Among 10 crystals of three elements, we looked for a crystal whose longitudinal speed of sound came to 4.79 km/s, to within 0.07 km/s, running EAM in LAMMPS for one candidate at a time. We already had the mean atomic mass for each candidate, as the table below shows.

```json
[
  {"candidate": "FeCo6Pt7", "structure": "C2/m", "mean atomic mass (u)": 126.8},
  {"candidate": "Fe2CoNi", "structure": "Pmmm", "mean atomic mass (u)": 57.3},
  {"candidate": "Fe2Co5Pt3", "structure": "P3m1", "mean atomic mass (u)": 99.2},
  {"candidate": "TiTaMo2", "structure": "Pmmm", "mean atomic mass (u)": 105.2},
  {"candidate": "Fe3Co2Ni7", "structure": "Pmm2", "mean atomic mass (u)": 58.0},
  {"candidate": "TiAu4Pt4", "structure": "Cm", "mean atomic mass (u)": 179.6},
  {"candidate": "Cu3AgPt2", "structure": "P3m1", "mean atomic mass (u)": 114.8},
  {"candidate": "TaW2Mo", "structure": "P4mm", "mean atomic mass (u)": 161.1},
  {"candidate": "FeCo3Ni", "structure": "Cm", "mean atomic mass (u)": 58.3},
  {"candidate": "TiAu3Pt5", "structure": "Imm2", "mean atomic mass (u)": 179.4}
]
```

Earlier work on crystals of three elements had shown that a higher mean atomic mass mostly meant a lower longitudinal speed of sound, so we chose accordingly. First up was Fe3Co2Ni7. Its longitudinal speed of sound was 5.34 km/s. That was too high, so the next crystal had a higher mean atomic mass. It was Fe2Co5Pt3, with 99.2 u, and it gave 4.48 km/s. Since the result was below the target, we moved to a lower mean atomic mass and took FeCo3Ni (58.3 u), which gave 5.29 km/s. We stopped the search without a match. Going by the rule that guided it and what we had already computed, the mean atomic mass had to land between 58.3 u and 99.2 u to reach 4.79 km/s. No candidate we hadn't tried yet sat in that window. Of everything we ran, Fe2Co5Pt3 came closest, with 4.48 km/s.